Volume per atom of CaClF (P6_3/mmc) as a function of biaxial strain in the (11-20) plane

At which biaxial strain in the (11-20) plane does the volume per atom of CaClF (P6_3/mmc) come to 18.03 Å³, within 0.03 Å³? The question is addressed by calculations with PBE+D3(BJ), carried out in CP2K. Calculations are available only at -1, 0, +1 and +2 %, so the question can be answered only for these settings.

Starting at 0 %, the calculation returns 18.21 Å³.

As the result is too high and stretching a crystal usually gives it more volume, the search moves to -1 %. That run gives 18.01 Å³.

At -1 %, the result of 18.01 Å³ lies within the tolerance, so the search is complete after two runs.